I looked for a crystal among 12 crystals that contain iron with a longitudinal speed of sound of 6.180 km/s within 0.030 km/s, calculating one candidate at a time with MEAM in LAMMPS. Previous calculations provide the volume per atom for all candidates, as follows:

| candidate | structure | volume per atom (Å³) |
|---|---|---|
| FeCo7Ni8 | Fmmm | 11.1 |
| MnFeCo3Ni3 | P4mm | 11.2 |
| Fe2Co3Ni3 | Pmmm | 11.3 |
| Fe3CoNi2 | P4/mmm | 11.5 |
| FeCo2Ni | P4/mmm | 11.2 |
| MnFeCoNi5 | Pmm2 | 11.3 |
| FePd3 | Pmmn | 14.3 |
| Mn2Fe3Co3 | R-3m | 11.7 |
| MnFe2Ni9 | Cmmm | 11.3 |
| Fe4CoNi3 | P4mm | 11.4 |
| MnFeCo2Ni4 | Pmm2 | 11.3 |
| MnFeNi2 | I-4m2 | 11.6 |

For crystals that contain iron, earlier results show a lower longitudinal speed of sound mostly in those with a larger volume per atom. The search follows this.

1. The search begins with FeCo2Ni, whose longitudinal speed of sound is 6.229 km/s.
2. Too high. I moved to a larger volume per atom with Fe2Co3Ni3 (11.3 Å³), which gives 6.181 km/s.

So this crystal is the one that was wanted, and no further candidates need to be checked.